Among 11 films that contain aluminium, one with a band gap of 1.404 eV, within 0.100 eV, is wanted. Calculations with PBE in VASP treat one candidate at a time. Previous calculations supply the mean nearest-neighbour distance for all candidates. They are listed below.

| candidate | crystal structure | film | mean nearest-neighbour distance (Å) |
|---|---|---|---|
| Al3PN2(100) | Imm2 | 5.0 Å | 1.9305 |
| Al3Ga2InSb6(10-10) | P31m | 13.3 Å | 2.6896 |
| Al2Cu(110) | antifluorite | 10.2 Å | 2.5025 |
| NbAlO4(001) | C2/m | 18.7 Å | 1.8743 |
| AlWBi(100) | I4mm | 5.3 Å | 2.6525 |
| AlGa2P2N(010) | Cm | 7.3 Å | 2.0483 |
| Al3Sb2As(11-20) | P3m1 | 6.4 Å | 2.5801 |
| AlCu(11-20) | R-3m | 5.6 Å | 2.4988 |
| Al4GaN5(10-10) | – | 14 Å, Ga at the surface | 1.8731 |
| Al3Co(110) | P4/mmm | 7.8 Å | 2.5174 |
| AlCo(11-20) | R-3m | 6.8 Å | 2.4336 |

Among films that contain aluminium, a larger mean nearest-neighbour distance has in earlier results mostly gone together with a smaller band gap. The search draws on this tendency.

1. We begin with AlCu(11-20), which gives 0.000 eV.
2. This is too low, so a crystal with a smaller mean nearest-neighbour distance comes next. It is AlGa2P2N(010), with a mean nearest-neighbour distance of 2.0483 Å, and it gives 1.735 eV.
3. Since the value is too high, the next candidate should have a larger mean nearest-neighbour distance. For AlCo(11-20) (2.4336 Å), the result is 0.000 eV.

The rule that guided the search, together with the results obtained, points to a mean nearest-neighbour distance between 2.0483 Å and 2.4336 Å. No candidate that remains untried has a mean nearest-neighbour distance in this range. The search therefore ends here without a result. Of the crystals computed, AlGa2P2N(010) came closest, with 1.735 eV.